### Adjusting the density of YScGaInN4 (P2/m) by varying the strain along [100] under uniaxial stress

Our question concerns YScGaInN4 (P2/m): for which strain along [100] under uniaxial stress is its density equal to 6.383 g/cm³, within a tolerance of 0.006 g/cm³? We answer it by calculation, using VASP 6.6.1 with PBEsol. In the present case, a calculation can be run at -1.6, -0.8, 0, +0.8 and +1.6 % only.

We begin at -1.6 % and obtain 6.504 g/cm³. Our result is too high, and we use what is known to decide the next step. As stretching a crystal usually lowers its density, the appropriate setting is 0 %. With it we obtain 6.444 g/cm³. A straight line through the last two results reaches the target at about +1.63 %. The nearest available setting is +1.6 %, which gives 6.385 g/cm³. The result meets the target of 6.383 g/cm³ within the tolerance, and no further runs are needed.